The target here is an electron affinity of 4.816 eV for InN (zinc blende), accepted within 0.010 eV. Runs at different values of the thickness of a film with (110) faces are calculated with PBEsol in Quantum ESPRESSO until one meets it. The set of settings for which runs can be carried out is fixed to 5.3, 7.1, 8.8 and 10.6 Å.

The starting point is 5.3 Å, and the result there is 4.618 eV. With the first run at the edge of the available settings already too low, the search can only continue in one direction. It proceeds to 8.8 Å, where the result is 4.822 eV. That is close enough to the target of 4.816 eV, and the search stops after two runs.